A wanted density for WMoO6 (Imma), reached by changing the pressure

Search over pressure for WMoO6 (Imma). Target density: 5.44 g/cm³ within 0.01 g/cm³. Each run is a MACE-MPA-0 calculation in MACE. Calculations can be done for 0, 2, 4 and 6 GPa and for no other settings.

The search starts at 0 GPa, which gives 5.35 g/cm³.

Current value: too low. Since pressure raises the density, the search moves toward 2 GPa. The run at 2 GPa gives 5.44 g/cm³.

The target was 5.44 g/cm³. This result is within the tolerance. No further runs are needed.